Volume per atom of Ba2SnPbO6 (P4/mmm) as a function of biaxial strain in the (001) plane

Which biaxial strain in the (001) plane gives Ba2SnPbO6 (P4/mmm) a volume per atom of 15.422 Å³, within 0.020 Å³? Runs with SevenNet-l3i5 in SevenNet settle it. The available settings are -1, -0.5, 0, +0.5 and +1 %, and no others can be run.

First run: −0.5 %, result 15.526 Å³. The value so far is too high. Since stretching a crystal usually gives it more volume, the next setting is −1 %. It gives 15.416 Å³. That result is close enough to 15.422 Å³. The search stops after two runs. Between the runs, the target of 15.422 Å³ lies at about −0.973 %.